To find the biaxial strain in the (0001) plane at which AlInAsP (R3m) has a volume per atom of 24.18 Å³ (within 0.03 Å³), I did a series of SevenNet-l3i5 runs with SevenNet. Bear in mind that the only settings available for runs are -1.5, -1, -0.5 and 0 %.

A first calculation at 0 % came out at 24.72 Å³. Because stretching a crystal usually gives it more volume, a value that is too high tells you which side of the range to search. I therefore went to −0.5 % and got 24.54 Å³. Fitting a straight line to the last two runs points to about −1.50 %. The run at −1.5 %, as close to that as the settings allow, gave 24.17 Å³. So −1.5 % does the job, giving 24.17 Å³ against the target of 24.18 Å³, and it took three runs.